Among 11 crystals that contain gallium, we look for one with a band gap of 3.50 eV, to within 0.09 eV. Candidates are calculated one after another with LDA in CP2K. The crystal structures had been relaxed with PBE beforehand. The mean atomic mass is already known for each candidate and is listed below.

```
candidate         mean atomic mass (u)
Ga2O3 (R-3c)                     37.49
AlGaAsP (Cm)                     50.65
Al2GaAs2N (Imm2)                 47.92
AlGaInN3 (P3m1)                  42.26
GaN (wurtzite)                   41.87
MgAlGaO4 (Imma)                  26.43
GaFeSb2O6 (R3)                   46.51
GaInSe2 (P2/m)                   85.62
Ga3InAs4 (R3m)                   77.96
Ga4Sb3N (Amm2)                   82.27
AlGaBAs3 (P3m1)                  55.38
```

Within crystals that contain gallium, earlier results show that candidates with a higher mean atomic mass mostly have a smaller band gap. The next candidate is chosen accordingly.

The first candidate is Ga4Sb3N. Its band gap comes out at 0.00 eV.

Too low, so a lower mean atomic mass is chosen: MgAlGaO4, at 26.43 u. Result: 3.53 eV.

The result is within the tolerance, so this is the crystal that was looked for.